**Adjustment of pressure for a prescribed mean nearest-neighbour distance of MnNi (CsCl type)**

At which pressure does the mean nearest-neighbour distance of MnNi (CsCl type) reach 2.4567 Å, within 0.0040 Å? This is determined by calculations with r2SCAN in VASP. No settings other than 0, 4, 8 and 16 GPa were considered in the calculations.

The search is started at 4 GPa, where 2.5076 Å is obtained. The next run used 8 GPa, which gave 2.4884 Å. This setting was chosen on the side indicated by physics, since pressure usually brings the atoms closer together and the preceding value was too high. A linear estimate through the last two results gives about 14.6 GPa. The closest available setting, 16 GPa, is used next and yields 2.4555 Å. This value lies within the tolerance, so the search was concluded after three runs.